The question addressed here is what pressure gives Ce3ZrO8 (C2/m) a density of 7.234 g/cm³, within 0.030 g/cm³. It is answered by a sequence of PBEsol calculations in the unnamed code. Calculations are available only at the following settings: 0, 5, 10 and 20 GPa.

The search begins at 10 GPa, where the result is 7.386 g/cm³. So far the result is too high. It is known that pressure raises the density. The search therefore moves to 5 GPa, which yields 7.231 g/cm³. This lies within the tolerance around the target of 7.234 g/cm³, and the search ends after two runs. By interpolation between the results, the setting for exactly 7.234 g/cm³ is estimated at about 5.10 GPa.